## Matching a set effective hole mass within crystals of three elements

Which of these 11 crystals of three elements has an effective hole mass of 1.00 mₑ, within 0.08 mₑ? We find out by calculating one candidate after another with LDA in VASP. All structures were first relaxed with PBE. The calculations here then started from them.

Here is the band gap of each candidate, known from earlier calculations:

```
candidate     structure  band gap (eV)
TiSi2O6            C222           4.07
ZrS2O6             Pa-3           3.38
KYC4               C2/m           2.06
VCoSi      half-Heusler           0.49
PbAs2S4            Pnma           0.70
Sc4InN5            I4/m           0.88
TlGeI3           P2_1/m           1.83
Na2SO              P31m           0.85
Na5LiS6            Amm2           0.57
HfS2O6             Pa-3           3.86
SrHfO3           P4/mbm           3.49
```

In earlier results for crystals of three elements, band gap and effective hole mass mostly rise together: a larger band gap, a larger effective hole mass. That tells us where to look. Sc4InN5 first. Its effective hole mass is 0.43 mₑ. Too low. So next a crystal with a larger band gap: TlGeI3, whose band gap is 1.83 eV. It gives 1.05 mₑ. That settles it. This crystal is the one looked for.